For Ga4InSb4As (R3m), the aim was to find the biaxial strain in the (0001) plane at which the density came to 5.129 g/cm³, to within 0.020 g/cm³. This was done by calculations with PET-OMat-S, using UPET. No settings other than -2, -1, 0, +1 and +2 % could be used for the runs.

At 0 %, the first calculation yielded 5.275 g/cm³.

The value obtained so far was too high. Since stretching a crystal usually lowers its density, the next run used +2 %, which gave 5.119 g/cm³.

It fell within the tolerance, so the search stopped at this point.

Interpolating between the runs, exactly 5.129 g/cm³ would have been reached at about +1.87 %.